For K5LiSe3 (P-62m), the pressure is changed until the minimum direct gap comes to 1.458 eV, within 0.008 eV. Method: PBE. Program: CP2K. Runs are available only at 0, 1, 2 and 3 GPa.

Run 1 at 0 GPa gives 1.374 eV. The first run sat at an extreme setting and came out too low. That leaves settings on one side only. 1 GPa is next. It gives 1.435 eV. Still short of the target, in the right direction. The next run is at 2 GPa, giving 1.475 eV. No available setting hits 1.458 eV. Between 1 GPa and 2 GPa the result crosses the target, but both ends fall outside the tolerance. Nearest: 2 GPa, 1.475 eV. Straight-line estimate: about 1.6 GPa.